The strain along [0001] under uniaxial stress that gives Sc2GaInO6 (P-3m1) a chosen uniaxial stress

The target is a uniaxial stress of 2.3 GPa for Sc2GaInO6 (P-3m1), within 0.3 GPa. The setting to vary is strain along [0001] under uniaxial stress. Each run uses PBE in VASP. The settings at which a calculation may be performed are restricted to -1.5, -0.75, +0.75 and +1.5 %.

The first run is at +1.5 %. It gives 3.2 GPa.

So far the result was too high. It is known that more stretching needs more tensile stress. That pointed to -0.75 % as the next setting. The run gave -1.6 GPa.

The last two runs give a straight line. That line hits the target at roughly +1.08 %. So the next run is at +0.75 %. It yields 1.6 GPa.

The search ends without a match. +0.75 % and +1.5 % are neighbouring settings. Their results bracket 2.3 GPa. Both miss the tolerance. +0.75 % comes closest, with 1.6 GPa. Linear interpolation puts the target at about +1.08 %.